To settle which biaxial strain in the (0001) plane yields a mean nearest-neighbour distance of 2.400 Å for Ga2AsP (R3m), within 0.001 Å, a series of PET-MAD-S 1.6 calculations was run in UPET. Runs are available at 0, +0.75, +1.5 and +2.25 % and at no other settings.

A first calculation at 0 % yields 2.386 Å.

So far the result is too low. Physics offers a guide here: stretching a crystal usually moves its atoms apart. Following that hint, the next run uses +0.75 % and yields 2.393 Å.

Fitting a straight line to the last two points puts the target near +1.50 %. At +1.5 %, the nearest setting available, the result is 2.400 Å.

That falls inside the tolerance, which brings the search to a close.